Which isotropic strain yields a band gap of 2.32 eV (within 0.02 eV) for Na2S (antifluorite)? We answer with PBEsol calculations in the unnamed plane-wave code. Runs are possible at -3, -2.5, -2, -1.5, 0, +1, +1.5, +2, +2.5 and +3 %, and at no other setting.

A first run at +2.5 % returns 2.20 eV.
Since the value is too low and the direction unknown, we add a run at −1.5 %. It returns 2.58 eV.
The target lies between the results at −1.5 % and +2.5 %, so we run at +1.5 %, between them. It gives 2.29 eV.
Through the last two results, a straight line hits the target near +1.19 %. At +1 %, the nearest setting we can use, we get 2.33 eV.
That is close enough to the target 2.32 eV, and the search ends. It takes four runs in total.